At which share of Se replaced by Te does the volume per atom of HfSe2 (CdI2 type) come to 24.63 Å³, within 0.20 Å³? This is determined with PBE+D3(BJ) in VASP 6.6.1. No settings other than 0, 25, 50, 75 and 100 % were considered in the runs.

Starting at 100 %, a value of 28.54 Å³ is obtained.

The first run was made at the extreme setting and gave a value that is too high, so only settings on one side remain. The next run, at 50 %, gives 26.47 Å³.

A straight line through the last two runs reaches the target at about 6 %. The nearest available setting, 0 %, gives 24.20 Å³.

The target lies between the results at 0 % and 50 %, so 25 %, which lies between them, is tried next. It gives 25.25 Å³.

No setting meets the target. The neighbouring settings 0 % and 25 % give results on either side of 24.63 Å³, but neither lies within the tolerance. The closer of the two is 0 %, with 24.20 Å³. Linear interpolation between them reaches the target at about 10 %.